Screening of crystals that contain iodine for density

This memo describes a search among 10 crystals that contain iodine for one with a density of 2.6 g/cm³, within 0.1 g/cm³. Candidates are calculated one by one with PBE in the unnamed code. Each candidate is listed below together with its known mean atomic mass.

| candidate | structure | mean atomic mass (u) |
|---|---|---|
| NaI | Pmma | 75 |
| Ag2IBr | P4/mmm | 106 |
| B6I | P6/mmm | 27 |
| LiI | rock salt | 67 |
| Ge4I | R-3m | 83 |
| Be2AlI | P6/mmm | 43 |
| CdI4 | Pm-3m | 124 |
| TlCdI3 | cubic perovskite | 139 |
| TlCuI3 | cubic perovskite | 130 |
| Cs2I | antifluorite | 131 |

For crystals that contain iodine, earlier results indicate that the density is mostly higher where the mean atomic mass is higher. This trend is used to select the next candidate. The search begins with Ge4I. Its density is calculated as 4.4 g/cm³. With the result too high, a candidate with a lower mean atomic mass is selected, namely B6I at 27 u. It yields 2.6 g/cm³. This is the crystal that was sought, and the search ends.